## NbMoAs4 (Cm): reaching a set mean nearest-neighbour distance by adjusting strain along [010] under uniaxial stress

I am looking for the strain along [010] under uniaxial stress at which the mean nearest-neighbour distance of NbMoAs4 (Cm) comes to 2.578 Å (within 0.001 Å), using PET-MAD-S 1.6 in UPET. I have set up calculations at -1.2, 0, +1.2 and +2.4 % only. Settings between these values are not possible.

My first calculation was at 0 %. The result is 2.581 Å.

The value so far was too high. Since stretching a crystal usually moves its atoms apart, I moved to −1.2 %, on the side this points to, and obtained 2.578 Å.

This meets the target within the tolerance, so I concluded the search after two runs.